**Which pressure gives SrEuZrHfO6 (F-43m) the wanted mean nearest-neighbour distance**

Target: a mean nearest-neighbour distance of 2.217 Å for SrEuZrHfO6 (F-43m), within 0.001 Å. The pressure is varied. Runs use PBE in VASP 6.6.1. Runs are available only at 0, 2, 4 and 6 GPa.

At 0 GPa, the first run gives 2.243 Å.

So far the value is too high. The search moves to 2 GPa because pressure usually brings the atoms closer together. Result: 2.234 Å.

By a straight line through the last two results, the target lies near 5.8 GPa. So the next run is at 6 GPa. It gives 2.217 Å.

This meets the target of 2.217 Å. No further runs.